This search looked for a crystal among 9 crystals of space group P6_322 with a formation energy of -2.29 eV/atom, within 0.09 eV/atom. The formation energy was computed one candidate at a time, with HSE06 in the unnamed plane-wave code. Before the search began, the mean atomic mass of each candidate was known. It is given below.

| candidate | mean atomic mass (u) |
|---|---|
| BaAl2O4 | 36.47 |
| Ca2ZnTe3 | 88.06 |
| Al5Mo | 38.48 |
| BaGa2O4 | 48.68 |
| Ti3N | 39.40 |
| Mo3N | 75.46 |
| Zr3N | 71.92 |
| Al5W | 53.12 |
| W3N | 141.38 |

The choice was guided by earlier results for crystals of space group P6_322, in which a higher mean atomic mass was mostly found together with a higher formation energy. The first calculation was for Ca2ZnTe3, and the result was -1.22 eV/atom. To bring the value down, a candidate with a lower mean atomic mass was needed. The choice was BaGa2O4, at 48.68 u, and its result was -2.29 eV/atom. This was the crystal that was being looked for, so the search ended.